To find a maximum atomic spin moment of 2.0 μB, within 0.1 μB, among 9 crystals of space group F-43m, we calculate the maximum atomic spin moment of single candidates in turn, with rVV10 in VASP 6.6.1. Earlier calculations have already provided the mean nearest-neighbour distance for all candidates. They are collected in the following table.

| candidate | mean nearest-neighbour distance (Å) |
|---|---|
| MnCoNiPb | 2.686 |
| BaCaRuBO6 | 1.988 |
| BaCaInRuO6 | 2.172 |
| MnCoNiGe | 2.520 |
| BaCaGaRuO6 | 2.148 |
| MnCoNiSi | 2.462 |
| MnCoNiSn | 2.628 |
| BaCaAlRuO6 | 2.106 |
| CoCu2Au | 2.614 |

To choose the next candidate, we use a trend seen in earlier results for crystals of space group F-43m: where the mean nearest-neighbour distance is larger, the maximum atomic spin moment is mostly larger as well.

Our first candidate, BaCaAlRuO6, has a maximum atomic spin moment of 1.8 μB. We fall short of the target, so the next candidate is BaCaInRuO6, with a larger mean nearest-neighbour distance of 2.172 Å. Its result is 2.0 μB. That is close enough to the target of 2.0 μB, so this crystal is our answer.